Screening crystals that contain gallium for a given transverse speed of sound

Which of 11 crystals that contain gallium has a transverse speed of sound of 2.43 km/s, within 0.06 km/s? We answer this by calculating the transverse speed of sound of one candidate after another with PBEsol in the unnamed plane-wave code.

Earlier calculations give the volume per atom for every candidate, as listed in the following table.

```
candidate      structure  volume per atom (Å³)
GaInAg2Se4           I-4                25.759
AlGaCu2Te2Se2         C2                24.028
Al3Ga2InP6            Cm                21.099
LaGa2Ag3O6          C2/m                13.793
Ga7InSb8           F-43m                29.337
GaIn3AsP3             Pm                24.683
Ga2Cu2TeS3            C2                20.160
Ga6SbP5             P3m1                21.380
Ga3P2N            Cmc2_1                16.675
Ga3AlN4               Pm                11.146
AlGa3Sb3P           Pmm2                26.332
```

The choice of candidates follows a trend from earlier results for crystals that contain gallium: a larger volume per atom mostly comes with a lower transverse speed of sound.

As the first candidate, Ga6SbP5 has a transverse speed of sound of 3.06 km/s. The value is too high. We therefore turn to GaInAg2Se4, whose volume per atom is larger at 25.759 Å³, and obtain 1.68 km/s. Drawing a straight line through the last two points gives a volume per atom of about 23.379 Å³ for the target. AlGaCu2Te2Se2, with 24.028 Å³, is the nearest of those left and gives 2.24 km/s. The results indicate that the wanted crystal should have a volume per atom between 21.380 Å³ and 24.028 Å³, in line with the rule used to select candidates. None of the candidates not yet computed lies in this range. The closest value obtained was 2.24 km/s, for AlGaCu2Te2Se2, with 2.43 km/s as the target. The search comprised three runs in total.